We search 10 films with (110) faces for an ionisation energy of 6.29 eV, within 0.10 eV, and calculate the ionisation energy for one candidate at a time with HSE06@PBE in GPAW 26.7.0. For the geometry, we rely on a prior relaxation with LDA.

The following table shows the band gap of the candidates, which earlier calculations provide.

```
candidate      crystal structure                     film  band gap (eV)
AgGaS2(110)                I-42d                    4.0 Å           3.63
RbKNa2H4(110)                  –  10 Å, Rb at the surface           3.23
ZnTe(110)            zinc blende                   12.7 Å           2.59
MgCd3O4(110)                   –  14 Å, Mg at the surface           1.48
NbBO4(110)              I4_1/amd                    4.4 Å           4.54
KNa2AgH4(110)                  –  10 Å, Ag at the surface           2.19
Al2Ga3N5(110)                  –   8 Å, Al at the surface           2.94
CsKO(110)           half-Heusler                   11.7 Å           2.32
MgO(110)             zinc blende                    6.4 Å           4.56
ZrO2(110)               I4_1/amd                    4.2 Å           4.77
```

Earlier results for films with (110) faces show that those with a larger band gap mostly have a higher ionisation energy. I use this to guide the choice.

Our first calculation treats MgO(110) and gives an ionisation energy of 6.92 eV. With the result above the target, we turn to a smaller band gap. The candidate NbBO4(110) has a band gap of 4.54 eV and gives 8.99 eV. Instead of approaching the target, the result for NbBO4(110) moves away from it. So the band gap is only part of the picture, and we carry on. To bring the result down, we look for a crystal with a smaller band gap. ZnTe(110), at 2.59 eV, gives 5.55 eV. A linear estimate from the last two results points to a band gap of about 3.01 eV. Al2Ga3N5(110) comes closest among those left, with 2.94 eV, and gives 6.22 eV. That is close enough to 6.29 eV, and the search ends with this crystal.